Biaxial strain in the (110) plane and the maximum zone-centre phonon frequency without LO shift of AlP (zinc blende)

This section asks one question. What biaxial strain in the (110) plane gives AlP (zinc blende) a maximum zone-centre phonon frequency without LO shift of 439.12 cm⁻¹, within 1.00 cm⁻¹? Runs with PBE in GPAW settle it. We can compute results at -1.2, 0, +1.2 and +2.4 %, and at no other setting.

We start at 0 %. The result is 427.62 cm⁻¹. This is too low. One run does not show which way to go. So a second run is made at +1.2 %. It gives 421.46 cm⁻¹. A straight line through the last two runs reaches the target at about -2.2 %. The nearest available setting is -1.2 %. It gives 438.86 cm⁻¹. The value falls within the tolerance. The search took three runs in all.